### Setting the strain along [111] under uniaxial stress to get the target volume per atom for InP (zinc blende)

The question was what strain along [111] under uniaxial stress brings the volume per atom of InP (zinc blende) to 25.743 Å³, give or take 0.030 Å³. I searched for the answer with PBEsol in VASP. Runs are possible only at -2.4, -1.2, 0, +1.2 and +2.4 %.

Starting at 0 %, I got a value of 25.398 Å³. The last result was too low, and since stretching a crystal usually gives it more volume, +2.4 % was the sensible next setting. That run gave 25.732 Å³. Close enough to the target, so I stopped here.